For Ga5In3As8 (Cm), we looked for the share of In replaced by Al at which the lattice parameter c was 14.0367 Å, give or take 0.0200 Å. We ran LDA in CP2K at one setting after another. We restricted ourselves to 0, 33.3, 66.7 and 100 %, because no calculations could be carried out at any other setting.

We started at 100 % and got 13.7691 Å.

We had started at one end of the range, and the result there was already too low. Because no setting lay further out on that side, the search could only continue in the other direction. The next run used 66.7 % and returned 13.9033 Å.

The last two runs defined a straight line, which met the target at about 34 %. We chose 33.3 % as the nearest setting, and it gave 14.0436 Å.

Since this was close enough to the target of 14.0367 Å, no further runs were needed.